Calculations with r2SCAN+rVV10 in VASP serve to find the pressure that brings the lattice parameter b of RuO4 (C2/c) to 4.1433 Å, to within 0.0100 Å. Calculations are available only at 0, 2, 4 and 6 GPa, so the answer must be chosen from these settings.

At 0 GPa, the starting point, the result is 4.2673 Å. The value so far is too high. Since pressure usually shortens the lattice parameters, the next run uses 2 GPa, which gives 4.1456 Å. The result is within the tolerance, which ends the search after two runs.